**AlInO3 (R3m): the biaxial strain in the (0001) plane for a given minimum direct gap**

The question is which biaxial strain in the (0001) plane brings the minimum direct gap of AlInO3 (R3m) to 1.96 eV within 0.03 eV. It is answered by runs with PW91 in SIESTA 5.4.2. Results can be obtained at -2.4, -1.2, 0, +1.2 and +2.4 % only.

The first run, at 0 %, gives 2.11 eV. The result is too high, and one run cannot show the direction. So the next run is at +2.4 %, which gives 1.85 eV. A straight line through the last two runs reaches the target near +1.4 %. The nearest available setting is +1.2 %, which gives 1.98 eV. The result is close enough to the target. No further runs are needed.